### Search among crystals of four elements for a crystal with a given density

Using MACE 0.3.16 with MACE-MPA-0, I determine which of 13 crystals of four elements has a density of 5.019 g/cm³, to within 0.200 g/cm³, by calculating one candidate after another.

The mean atomic mass is already known for each candidate:

| candidate | mean atomic mass (u) |
|---|---|
| TaCr3CN3 (P3m1) | 49 |
| Li2ZrSiO5 (P4/nmm) | 24 |
| Sc2AlGaS6 (R3) | 38 |
| LuScTi2O6 (P-3m1) | 41 |
| Na2Li2TeO (R-3m) | 34 |
| Ba2TiSnO6 (Fm-3m) | 54 |
| TaBiP4O10 (Pc) | 42 |
| Co10B4TeC (I422) | 48 |
| ScMn2SbO6 (R3) | 37 |
| ZrTiPb2O6 (R3m) | 65 |
| Bi4TeSeO4 (Cmmm) | 111 |
| Mn2PbTe2Se (Imm2) | 109 |
| Y3Sc2AlN6 (P3m1) | 39 |

Among crystals of four elements, a higher mean atomic mass has mostly gone with a higher density in earlier results. I let this guide my choice. Run 1: Mn2PbTe2Se, with a density of 5.247 g/cm³. Too high. The next candidate has a lower mean atomic mass: ZrTiPb2O6 (65 u). The result is 7.673 g/cm³. For ZrTiPb2O6, the value went the wrong way, contrary to the rule of thumb, so the mean atomic mass does not decide everything. I go on. With the result above the target, I go to a lower mean atomic mass and calculate Na2Li2TeO (34 u). It gives 2.692 g/cm³. Drawing a straight line through the last two results gives a mean atomic mass of about 48 u for the target. Of those left, Co10B4TeC is closest, at 48 u. The result is 8.622 g/cm³. Linear estimate from the last two results: the target at a mean atomic mass near 39 u. The closest remaining candidate is Y3Sc2AlN6, with 39 u, and it yields 5.120 g/cm³. This is the crystal sought. The search is complete.